Which strain along [0001] under uniaxial stress gives HfTiTa2Nb2C6 (P3m1) a mean nearest-neighbour distance of 2.2219 Å within 0.0007 Å? Runs with PBEsol in the unnamed plane-wave code answer this. Calculations can be run at -1.2, 0, +1.2 and +2.4 % and at no other settings.

First run at 0 % gives 2.2128 Å. +1.2 % comes next, because the value is too low and stretching a crystal usually moves its atoms apart. It yields 2.2173 Å. A straight line through the last two results points to about +2.4 %. The nearest setting, +2.4 %, gives 2.2222 Å. The search is complete after three runs, as this result lies within tolerance.

The runs described above, in order:

```
strain (%)  mean nearest-neighbour distance (Å)
0                                        2.2128
1.2                                      2.2173
2.4                                      2.2222
```